The task: find one of 14 crystals that contain zirconium whose band gap is 0.438 eV, within 0.070 eV. We calculate candidates one by one with LDA in Quantum ESPRESSO. r2SCAN+D3(BJ) provides the relaxed structures. The calculations here start from them.

We already know the mean atomic mass for each candidate:

| candidate | structure | mean atomic mass (u) |
|---|---|---|
| ZrHf2S6 | P-31m | 71.17 |
| Zr2PtS6 | P-31m | 63.32 |
| ZrBrN | Pmmn | 61.71 |
| ZrSeS | P2/m | 67.42 |
| ZrSnSe2S2 | Pm | 72.00 |
| ZrPt2S6 | P-31m | 74.86 |
| Zr2Te3Se | Pm | 107.37 |
| ZrHfSnSe6 | P3m1 | 95.81 |
| ZrSe2 | CdI2 type | 83.06 |
| Zr3TeSe5 | P3m1 | 88.46 |
| Zr2HfSe3S3 | P3m1 | 77.11 |
| Zr2TeSeS2 | Cm | 75.52 |
| ZrPtSe2S2 | Pm | 84.73 |
| ZrMo2O8 | C2/m | 37.37 |

The choice follows a trend from earlier results for crystals that contain zirconium: a higher mean atomic mass mostly comes with a smaller band gap.

The search begins with ZrPt2S6, at a band gap of 0.858 eV.

The result lies above the target. The next candidate needs a higher mean atomic mass. We take ZrSe2 (83.06 u) and get 0.215 eV.

The last two results give a linear estimate: a mean atomic mass of about 80.22 u. We take Zr2HfSe3S3, at 77.11 u, as the nearest remaining candidate. It gives 0.500 eV.

That matches the target of 0.438 eV, and we stop here after three runs.